Lattice parameter a of TaN (WC type) versus share of Ta replaced by Nb: search for a target value

Target: a lattice parameter a of 2.942 Å for TaN (WC type), within 0.001 Å. The share of Ta replaced by Nb is varied, and each run is calculated with r2SCAN in GPAW. Calculations are available only at 0, 33.3, 66.7 and 100 %.

At 66.7 %, the first run yields 2.946 Å. The result exceeds the target, but one run cannot show the direction. A second run, at 33.3 %, yields 2.942 Å. The result is within tolerance, which ends the search after two runs.